The share of As replaced by Sb at which Ga5InAs3P3 (Pm) attains a given lattice parameter a

Calculations with PBEsol in VASP serve to find the share of As replaced by Sb at which the lattice parameter a of Ga5InAs3P3 (Pm) equals 7.1129 Å within 0.0200 Å. Runs could be performed at 0, 33.3, 66.7 and 100 % and at no other settings.

The first run, at 100 %, gives 7.1615 Å. The first run, at the extreme end of the available settings, gives a value above the target, so only the settings on one side remain. The next is 66.7 %, which gives 7.0729 Å. Neither 66.7 % nor 100 %, adjacent among the available settings, gives a result within the tolerance, although the target of 7.1129 Å lies between them. The better of the two is 66.7 %, with 7.0729 Å. A straight line through both results meets the target at roughly 82 %.